**Tuning the electronic permittivity of ZrO2 (P4_2/nmc) by biaxial strain in the (001) plane**

At what biaxial strain in the (001) plane is the electronic permittivity of ZrO2 (P4_2/nmc) equal to 5.471, within 0.005? PBE calculations in VASP 6.6.1 give the answer. Calculations can be done at -3, -1.5, 0, +1.5 and +3 % and at no other setting.

First run: −3 %, result 5.453. Starting at the extreme setting left a value that is too low. Every remaining setting lies on one side. The next run uses −1.5 % and gives 5.463. A linear estimate from the last two runs puts the target near −0.3 %. The closest setting, 0 %, gives 5.486. Neither neighbour is within the tolerance: −1.5 % and 0 % bracket 5.471 but both miss. Closest: −1.5 %, at 5.463. A straight line between the two gives roughly −1.0 %.